Among 14 films with (100) faces, one with a band gap of 3.72 eV is sought, within 0.10 eV. The candidates are calculated one by one with r2SCAN in the unnamed code.

The table below lists the mean nearest-neighbour distance of each candidate. These values come from earlier calculations.

```
candidate        crystal structure                     film  mean nearest-neighbour distance (Å)
Li2Mg(100)                    Cmcm                    9.8 Å                                2.862
ZrTiO4(100)                   Pmma                    3.9 Å                                1.895
Ta8Pd(100)                  I4/mmm                    9.6 Å                                2.766
Cu2GeTeS2(100)                Imm2                    7.8 Å                                2.280
W2MoSi6(100)                  C2/m                   15.6 Å                                2.556
Ag2SiSe3(100)               Cmc2_1                   12.0 Å                                2.373
ZnP2(100)                   Pna2_1                    4.6 Å                                2.218
Hf4N3(100)                  I4/mmm                    4.5 Å                                2.225
Mo2SiGe(100)                     –  10 Å, Mo at the surface                                2.503
RuB2(100)                     Pmmn                    5.7 Å                                1.850
HfO2(100)                 P4_2/nmc                   19.5 Å                                2.043
Sr2Ca2Bi2O(100)               Imm2                    4.8 Å                                2.695
SiGeN2O(100)                  P2_1                   19.1 Å                                1.683
SrS3(100)                     Aea2                   16.9 Å                                2.304
```

Among films with (100) faces, a larger mean nearest-neighbour distance usually goes with a smaller band gap. The search uses this to pick the next candidate.

The search starts with Mo2SiGe(100). The result is 0.00 eV.

This is too low. So a crystal with a smaller mean nearest-neighbour distance is next: SiGeN2O(100), with 1.683 Å. It gives 3.66 eV.

This matches the target of 3.72 eV within the tolerance. The search ends with this crystal.